Searching films that contain tellurium for a target maximum atomic spin moment

We look for a maximum atomic spin moment of 2.17 μB, within 0.10 μB, among 17 films that contain tellurium. One crystal is calculated at a time. The method is PBE, and the program is GPAW 26.7.0. For reference, the table gives the density of states near the Fermi level of all candidates. The numbers are from earlier calculations.

```
candidate            crystal structure                     film  DOS within 0.2 eV of the Fermi level (states/eV per atom)
FeTe(10-10)                  NiAs type                   10.7 Å                                                      1.106
VCr2Te4(001)                      C2/m                   18.4 Å                                                      0.526
MnFeTe2(10-10)                   P-3m1                    3.6 Å                                                      0.922
LaCeTeO2(100)                     I4mm                    4.1 Å                                                      1.973
Co3Te4Se2(010)                       –   9 Å, Se at the surface                                                      0.732
CrTe(001)                    rock salt                    8.6 Å                                                      0.370
Mn3P2Te(100)                         –   8 Å, Te at the surface                                                      0.683
Fe2TeSe(11-20)                   P-6m2                    6.0 Å                                                      0.864
Mn3Zn3Te4Se2(10-10)                  –  11 Å, Se at the surface                                                      0.278
CrGeTe2(10-10)                   P-3m1                    3.6 Å                                                      0.525
CrTeC(100)                      Pmn2_1                    5.1 Å                                                      0.370
Cr3Ge3Te4S2(10-10)                   –   11 Å, S at the surface                                                      0.353
MnTe2(001)                       Fd-3m                    8.2 Å                                                      0.417
MnZnTe2(10-10)                   P-3m1                   14.2 Å                                                      0.373
MnCrTe2(110)                    P4/mmm                    5.7 Å                                                      0.604
Zn2CrTe3(010)                     Imm2                   19.8 Å                                                      0.447
Mn2In4Te3Se3(110)                    –   9 Å, Mn at the surface                                                      0.413
```

The choice of candidate relies on earlier results for films that contain tellurium. In those results, the maximum atomic spin moment is mostly smaller where the density of states near the Fermi level is higher.

First, Zn2CrTe3(010) is calculated. It gives 3.38 μB.

This lies above the target. Next is MnFeTe2(10-10), whose density of states near the Fermi level is higher, at 0.922 states/eV per atom. Its result is 3.75 μB.

The result for MnFeTe2(10-10) moved away from the target, against the rule of thumb. So the density of states near the Fermi level is not all that counts. The search goes on. To bring the value down toward the target, we pick a crystal with a higher density of states near the Fermi level, namely FeTe(10-10) with 1.106 states/eV per atom. It yields 2.23 μB.

This matches the target of 2.17 μB within the tolerance. The search ends with this crystal.